Calculations with PET-OMAD-S in UPET are used to identify which of 14 crystals that contain gallium has a maximum zone-centre phonon frequency without LO shift of 431.38 cm⁻¹, within 20.00 cm⁻¹. The candidates are treated one at a time.

Values of the volume per atom, known from earlier calculations, are tabulated below for all candidates.

```
candidate,structure,volume per atom (Å³)
NbGaC2,P-3m1,12.72
GaMo6Bi,Pm-3,15.90
YSc3GaN5,Cm,11.52
AlGa4InN6,P3m1,11.88
Ga8SbAs6P,Pmm2,23.02
ScGa2N3,P3m1,12.31
GaInB2As4,P4/mmm,16.98
ScGa2In3N6,P3m1,13.91
ZnGa2Pt,P-3m1,17.39
Sc4GaN5,I4/mmm,10.85
YAl4GaN6,P3m1,11.72
GaB4As5,Cm,15.11
Ga2BAs2P,Imm2,18.33
AlGa3P4,R3m,20.20
```

Within crystals that contain gallium, earlier results show a lower maximum zone-centre phonon frequency without LO shift mostly accompanying a larger volume per atom, which guides the selection.

The search begins with YSc3GaN5, which gives 622.97 cm⁻¹.

As the value exceeds the target, the next candidate is chosen with a larger volume per atom. This is GaB4As5 (15.11 Å³), which yields 666.20 cm⁻¹.

Against the rule of thumb, GaB4As5 lies further from the target than the previous candidate. The volume per atom alone therefore does not determine the result, and the search proceeds. With the value too high, AlGa3P4 is chosen next for its larger volume per atom of 20.20 Å³. Its result is 439.00 cm⁻¹.

The result matches the target of 431.38 cm⁻¹, so this is the crystal that was looked for.